For GaInSeS (Pm), the share of Ga replaced by Al required to bring the lattice parameter c to 16.075 Å, within 0.008 Å, was established by a series of PBE+D3(BJ) calculations with GPAW 26.7.0. Only the settings 0, 25, 50, 75 and 100 % could be sampled in the calculations.

The search was started at 100 %, where 16.193 Å was found. The first run sat at the edge of the available settings and exceeded the target. The search therefore moved inward to 50 %, where the result was 16.078 Å. With this value, the target is reproduced within the tolerance, and the search was terminated.